**LiF (rock salt): adjusting thickness of a film with (110) faces to reach a chosen minimum direct gap**

The question here is which thickness of a film with (110) faces gives LiF (rock salt) a minimum direct gap of 6.876 eV, within 0.004 eV. We calculate the minimum direct gap with rSCAN, using GPAW. Only the settings 4.3, 7.2, 10.1 and 12.9 Å are open to us for calculations.

At 10.1 Å, our first run yields 6.864 eV. This is too low, and one run does not show which way to move, so we make a second run at 12.9 Å. It gives 6.874 eV. The result falls within the tolerance, so no further run is needed.